### Determination of the shear strain between [100] and [001] that sets the maximum zone-centre phonon frequency without LO shift of NbAs (I4_1md)

For NbAs (I4_1md), the shear strain between [100] and [001] is varied until the maximum zone-centre phonon frequency without LO shift equals 286.00 cm⁻¹ within 0.60 cm⁻¹. Each run uses N12 in VASP 6.6.1. Only the settings 0, +1.8, +3.6 and +5.4 % are accessible to the calculations.

Run 1 is made at +3.6 %. Result: 290.68 cm⁻¹.
Since the value is too high and its dependence on the setting is not yet known, a second run is made at +1.8 %. It gives 286.24 cm⁻¹.
This is within the tolerance of the target, and the search stops after two runs.